### Which of the films that contain gallium has the wanted ionisation energy

The aim is to find, among 17 films that contain gallium, one with an ionisation energy of 5.51 eV, within a tolerance of 0.06 eV. The calculations use LDA in SIESTA and are done one candidate at a time. Before these calculations, all structures had been relaxed with PBE. The table below lists the band gap of each candidate, taken from earlier calculations.

| candidate | crystal structure | film | band gap (eV) |
|---|---|---|---|
| GaAs(10-10) | wurtzite | 10.5 Å | 0.9 |
| Al3GaSb3As(11-20) | R3m | 4.3 Å | 1.5 |
| Ga2In3AsP4(11-20) | R3m | 4.1 Å | 1.8 |
| AlGaInP3(11-20) | P3m1 | 8.0 Å | 1.3 |
| Al2Ga3Sb2As3(100) | I-4m2 | 8.4 Å | 0.7 |
| Al4GaSb5(11-20) | R3m | 4.4 Å | 1.4 |
| AlGaSbP(11-20) | R3m | 8.3 Å | 0.9 |
| Na2LiGaAs2(110) | Cmce | 4.6 Å | 0.8 |
| MgGaInO4(11-20) | R3m | 6.8 Å | 1.6 |
| GaIn5As6(010) | Cm | 13.0 Å | 0.4 |
| GaIn2As3(11-20) | P3m1 | 8.5 Å | 0.9 |
| Al3Ga2Sb4As(100) | Imm2 | 8.7 Å | 0.6 |
| AlGaAsN(11-20) | R3m | 7.1 Å | 0.8 |
| Ga5SbAs2P2(11-20) | R3m | 6.1 Å | 0.3 |
| GaN(110) | zinc blende | 11.3 Å | 1.5 |
| ScGaN2(11-20) | P3m1 | 5.1 Å | 1.4 |
| Al2GaAs3(100) | Imm2 | 4.1 Å | 1.9 |

Earlier results for films that contain gallium show that those with a larger band gap mostly have a higher ionisation energy. This guides the choice of the next candidate. We start with Na2LiGaAs2(110). Its ionisation energy is 3.83 eV. The value lies below the target. The next candidate, Ga2In3AsP4(11-20), has a larger band gap of 1.8 eV and yields 5.50 eV. This is the crystal we were looking for, and the search ends here.